### Which biaxial strain in the (111) plane gives AlAs (zinc blende) the wanted density

Goal: find the biaxial strain in the (111) plane at which the density of AlAs (zinc blende) reaches 3.907 g/cm³, within 0.005 g/cm³. Calculations with GFN1-xTB in tblite are used to answer this. Available settings for the runs: -1, -0.5, 0, +0.5 and +1 %, and no others.

At 0 %, the first calculation returns 3.897 g/cm³.

Current result is too low, and stretching a crystal usually lowers its density. That points to -1 %, which comes out at 3.949 g/cm³.

Results at -1 % and 0 % fall on either side of the target, so the search moves to -0.5 %, between them, and gets 3.924 g/cm³.

Closing this search with no hit. Best result is 3.897 g/cm³ from 0 %. The target, 3.907 g/cm³, falls between the results for the adjacent settings -0.5 % and 0 %, and a straight line between them would reach it near -0.19 %.